Searching crystals that contain gallium for a target minimum direct gap

One at a time, candidates from 12 crystals that contain gallium are calculated with HSE06@PBE in GPAW until one shows a minimum direct gap of 2.2 eV, within 0.1 eV. The structures entering these calculations are those obtained earlier by relaxation with PBEsol. The search can draw on the mean atomic mass of each candidate, already known and given in the table below.

| candidate | structure | mean atomic mass (u) |
|---|---|---|
| Zn2GaAgO4 | P2/m | 46.5 |
| LiGa2AgS4 | I-42m | 47.8 |
| YAl2GaN4 | Cm | 33.6 |
| Ga2Sb2As3P | Pm | 79.8 |
| GaInO3 | R32 | 46.5 |
| NaGaO2 | P6_3/mmc | 31.2 |
| AlGa3P4 | I-42m | 45.0 |
| GaInO3 | R3c | 46.5 |
| GaInAsP | I2_12_12_1 | 72.6 |
| Ga3AsP2 | Cc | 57.7 |
| Ga3SbAsP | Cm | 72.8 |
| Ba2TaGaO6 | P4/mmm | 62.1 |

Previous results for crystals that contain gallium show mean atomic mass and minimum direct gap mostly moving in opposite directions, those with a higher mean atomic mass having a smaller minimum direct gap. This guides the selection.

1. The calculation for the first candidate, Zn2GaAgO4, yields 2.5 eV.
2. Too high a result calls for a higher mean atomic mass. The choice falls on LiGa2AgS4, whose mean atomic mass is 47.8 u, and it gives 2.6 eV.
3. Contrary to the rule of thumb, the result for LiGa2AgS4 moved away from the target. The mean atomic mass does not settle the matter, so further candidates follow. Since the value is too high, Ga3AsP2 is chosen next for its higher mean atomic mass of 57.7 u. It yields 2.2 eV.

With this result the search is complete after three runs, and this crystal is the one sought.